The question here is which of 8 crystals of space group Cmmm that contain oxygen has a bulk modulus of 276.64 GPa, within 2.00 GPa. The bulk modulus is calculated with LDA in the unnamed code, one candidate at a time.

Earlier calculations provide the mean nearest-neighbour distance of each candidate, and we list these values here.

| candidate | mean nearest-neighbour distance (Å) |
|---|---|
| ZrHf3O8 | 2.0675 |
| ZrSi3O8 | 1.7996 |
| ZrGe3O8 | 1.9004 |
| ZrNb3O8 | 2.0166 |
| TiIrO4 | 1.9513 |
| WMoO4 | 1.9477 |
| TiWO4 | 1.9527 |
| HfWO4 | 2.0058 |

Earlier results help here. Among crystals of space group Cmmm that contain oxygen, those whose mean nearest-neighbour distance is larger mostly have a bulk modulus that is lower, and this guides the choice. For WMoO4, the first candidate, the result is 318.36 GPa. Since the result is too high, we move to ZrHf3O8, whose mean nearest-neighbour distance of 2.0675 Å is larger. Its result is 233.13 GPa. A linear estimate from the last two results suggests a mean nearest-neighbour distance near 2.0063 Å. The closest remaining candidate is HfWO4, at 2.0058 Å, which yields 265.23 GPa. The last two results, taken along a straight line, point to a mean nearest-neighbour distance of about 1.9839 Å. Among those left, TiWO4 with 1.9527 Å is nearest, and it gives 275.46 GPa. This crystal is the one we were looking for, found after four runs.